## Selecting among crystals of the WC type by minimum optical phonon frequency

The aim is a crystal among 12 crystals of the WC type whose minimum optical phonon frequency is 470.8 cm⁻¹, within 10.0 cm⁻¹. The minimum optical phonon frequency is obtained with SevenNet-0 in SevenNet for one candidate after another.

The table lists the mean nearest-neighbour distance of each candidate from earlier calculations.

```
candidate	mean nearest-neighbour distance (Å)
RuW	2.76
HfSe	2.74
MoP	2.46
HfS	2.61
FePd	2.66
TaN	2.24
CoRh	2.57
NbN	2.25
MoN	2.19
AgPd	2.86
HfTe	2.92
RhW	2.75
```

Earlier results for crystals of the WC type show that those with a larger mean nearest-neighbour distance mostly have a lower minimum optical phonon frequency. This trend guided the choice of candidates.

A first calculation for HfTe yields 136.3 cm⁻¹.

The target lies above this value, so NbN, at a smaller mean nearest-neighbour distance of 2.25 Å, is calculated next: 475.5 cm⁻¹.

This is the crystal that was looked for, and the search ends.